This search asks at which share of Si replaced by As the distance to the site's neighbours of Si3Pb (R3m) reaches 2.648 Å, within 0.002 Å. PET-OMat-S calculations in UPET answer it. The data set contains runs at 0, 4.76, 8.33 and 16.67 % only.

A first run at 16.67 % returns 2.680 Å. A value that is too high at the outermost setting leaves only one direction open. The search therefore tries 4.76 % next and obtains 2.642 Å. The runs at 4.76 % and 16.67 % enclose the target. A run at 8.33 %, between the two, yields 2.648 Å. The result is close enough to the target, and no further run is needed.